**Finding the strain along [001] under uniaxial stress that gives FeSn2 (I4/mcm) the wanted uniaxial stress**

So here's the problem: for FeSn2 (I4/mcm), what strain along [001] under uniaxial stress gives a uniaxial stress of 1.593 GPa, to within 0.300 GPa? We'll work it out with PBE calculations in VASP 6.6.1. We can only run the calculation at a fixed set of settings, namely -2, -1, +1 and +2 %.

We start at −2 % and get −3.628 GPa. The value so far is too low. We know that more stretching needs more tensile stress, so the next setting should lie on the side that corrects this. That points to +1 %, which gives 1.602 GPa. This is close enough to the target of 1.593 GPa, and we can stop. An interpolation between the runs puts an exact 1.593 GPa at roughly +0.99 %.